Which biaxial strain in the (001) plane gives In2AsP (Pmm2) the volume per atom we want

Goal: find the biaxial strain in the (001) plane at which the volume per atom of In2AsP (Pmm2) is 27.54 Å³, give or take 0.03 Å³. The calculations are done with GFN1-xTB in tblite 0.8.0. Runs can only be done at the following settings: 0, +1.5, +3 and +4.5 %.

At 0 %, the first calculation gives 27.27 Å³. Running +1.5 % next gives 27.53 Å³. The choice of side comes from the fact that stretching a crystal usually gives it more volume, and the value before it was too low. This is close enough to the target of 27.54 Å³, which ends the search after two runs.